This memo tracks a search through 13 films that contain gallium for a surface energy of 1.830 J/m², within 0.060 J/m². Each candidate is run separately with PET-OMAD-S+D3(BJ) in UPET. Here is the mean nearest-neighbour distance of each candidate, taken from earlier calculations:

```
candidate	crystal structure	film	mean nearest-neighbour distance (Å)
ScGaN2(11-20)	P3m1	8.4 Å	1.9369
GaInN2(11-20)	P3m1	10.2 Å	1.9550
Al2GaInN4(010)	Cm	8.1 Å	1.8871
Ga5As4P(11-20)	R3m	4.0 Å	2.3726
GaAs(110)	zinc blende	12.1 Å	2.4209
AlGa2P3(100)	I-4m2	3.9 Å	2.2870
AlGa5N6(10-10)	P31m	4.8 Å	1.8583
AlGa2As2P(11-20)	P3m1	5.9 Å	2.3789
Ga2InN3(100)	Cmc2_1	9.9 Å	1.9286
AlGaInN3(001)	P2_1	4.9 Å	1.8672
Ga5AsP4(11-20)	R3m	5.8 Å	2.3305
GaAlSb2(11-20)	R3m	4.3 Å	2.6077
AlGa4Sb5(11-20)	R3m	8.7 Å	2.6249
```

Earlier results for films that contain gallium show that a larger mean nearest-neighbour distance mostly goes with a lower surface energy. We use that to guide the choice.

Our first run is on Ga5AsP4(11-20), which gives 1.143 J/m². Below target, so on to GaInN2(11-20), where the mean nearest-neighbour distance is smaller (1.9550 Å). It gives 1.733 J/m². A linear estimate from the last two points lands at about 1.8933 Å for mean nearest-neighbour distance. The closest remaining candidate is Al2GaInN4(010) (1.8871 Å), which gives 2.231 J/m². The straight line through the two most recent results hits the target at about 1.9418 Å in mean nearest-neighbour distance. Nearest remaining is ScGaN2(11-20), at 1.9369 Å, giving 1.843 J/m². That matches the target of 1.830 J/m², and the search ends with this crystal.